Which of 16 crystals of space group P4/mmm has an elastic constant C11 of 122 GPa, within 8 GPa? To answer this, SevenNet-l3i5 calculations in SevenNet 0.13.0 were run for one candidate at a time.

Earlier calculations had already given the volume per atom for every candidate. These values are shown in the table.

```
candidate   volume per atom (Å³)
NaLaTi2O6                 11.958
Ta2MnFe                   14.052
Na2TaNbO6                 12.761
TiRuCN                    10.108
TiCd2SiO6                 10.563
Ba2TiMnO6                 12.983
KLaZr2O6                  14.578
SrNb2PbO6                 13.766
Cr2FeRuN                  10.946
RbLaSn2O6                 14.030
BaTaAsO2                  17.943
AlNi5As                   12.310
Sr3Nb2SnO9                13.831
Al8CoNi3                  15.061
HfNbNi2                   15.482
Ti2Al8NiCu                17.750
```

For crystals of space group P4/mmm, earlier results indicated that the elastic constant C11 was mostly lower when the volume per atom was larger. Candidates were picked on that basis.

Candidate 1, Ta2MnFe, gave an elastic constant C11 of 277 GPa. Since the value exceeded the target, Ti2Al8NiCu was chosen for its larger volume per atom of 17.750 Å³. Its result was 117 GPa. This crystal met the target, so the search stopped here.